## Searching among crystals of space group I-4 for a given band gap

One at a time, candidates from 9 crystals of space group I-4 are calculated with mBJ in VASP, until one shows a band gap of 7.579 eV within 0.300 eV. The geometries come from an earlier relaxation with HSE06.

The mean atomic mass of each candidate is already known and is listed below:

| candidate | mean atomic mass (u) |
|---|---|
| Al2CuAuS4 | 55.34 |
| CdCu2GeSe4 | 78.50 |
| GeCO4 | 24.77 |
| LiAl2AgTe4 | 84.90 |
| ZnCu2GeSe4 | 72.62 |
| CuAgHgSiTe4 | 113.81 |
| SiGeO4 | 27.45 |
| In2CuAgS4 | 66.16 |
| BeCdSi2As4 | 59.66 |

In earlier results for crystals of space group I-4, mean atomic mass and band gap have mostly moved in opposite directions, a higher mean atomic mass going with a smaller band gap. This helps decide which candidate to try. First, CuAgHgSiTe4 is calculated. Its band gap is 0.462 eV. The value falls short of the target. Next is Al2CuAuS4, which has a lower mean atomic mass (55.34 u), and it gives 1.892 eV. The result is below the target. The next candidate, GeCO4, has a lower mean atomic mass of 24.77 u and gives 7.502 eV. That matches the target of 7.579 eV, and the search stops with this crystal.